## Screening crystals of space group Pm for a chosen maximum zone-centre phonon frequency without LO shift

This section records a search among 10 crystals of space group Pm for one with a maximum zone-centre phonon frequency without LO shift of 251.96 cm⁻¹, within 20.00 cm⁻¹. Each candidate was calculated in turn with PET-OMat-S in UPET. Values of the mean nearest-neighbour distance from earlier calculations are available for all candidates. They are listed here.

```
candidate   mean nearest-neighbour distance (Å)
HfVW2Si4                                  2.494
NiRu3Si3Ge                                2.408
NbVRu2O8                                  1.959
Pt4RuMoSi6                                2.441
CoRh                                      2.534
Si7Ge                                     2.369
Cd4Te2SeS                                 2.678
GePb3C2                                   2.398
Nb3VB4                                    2.111
Ti3Al2Ni3                                 2.539
```

For crystals of space group Pm, earlier results indicate that a larger mean nearest-neighbour distance mostly goes with a smaller value of maximum zone-centre phonon frequency without LO shift, and I chose the candidates with this in mind.

I started with Si7Ge, which gives 496.30 cm⁻¹. Since the result is too high, the next candidate has a larger mean nearest-neighbour distance. I chose Cd4Te2SeS (2.678 Å), which gives 242.37 cm⁻¹. This crystal meets the target of 251.96 cm⁻¹, and I ended the search here.